Which of 15 crystals of space group Cm has a band gap of 0.44 eV, within 0.03 eV? We calculate the band gap for one candidate at a time, using PBE+D3 in CP2K 2026.2. We already have the formation energy for each candidate from earlier calculations. Here they are.

```
candidate   formation energy (eV/atom)
MgZnO2                         −2.0083
Zn3CdHg2S6                     −0.6003
In2AsP                         −0.2269
GeSn2Sb                         0.0762
AlGaInSb3                      −0.1616
Al6Sb5As                       −0.2147
MgZnCdO3                       −1.6924
Si7Ge3C4                        0.2109
Ga2BSbAs2                      −0.0225
AlIn2AsP2                      −0.3519
Zn2Cd2Te3S                     −0.5727
AlGa2SbAs2                     −0.3179
Sb4Te3Se2S                     −0.2098
Al4Sb3P                        −0.2294
GaIn5Sb5As                     −0.1349
```

I used a trend from earlier results for crystals of space group Cm. In these, a higher formation energy mostly comes with a smaller band gap.

1. Our first candidate is AlGaInSb3, with a calculated band gap of 0.15 eV.
2. That value is too low. We move to a lower formation energy and take Zn2Cd2Te3S, whose formation energy is −0.5727 eV/atom. The result is 0.44 eV.

The value is close enough to 0.44 eV. This crystal is the answer.